**What biaxial strain in its plane gives ScSbSe3 (single layer) the band gap we are after**

The aim here is to find the biaxial strain in its plane at which ScSbSe3 (single layer) has a band gap of 1.062 eV, give or take 0.005 eV, using calculations with PBEsol in GPAW. Any answer has to come from a short list, since runs are available at -0.8, 0, +0.8 and +1.6 % and nowhere in between.

Starting at 0 %, we obtain 1.098 eV. Too high, then. Since one result says nothing about the direction of change, a further run follows at +0.8 %, producing 1.063 eV. This falls within the tolerance of the target, and the search ends after two runs.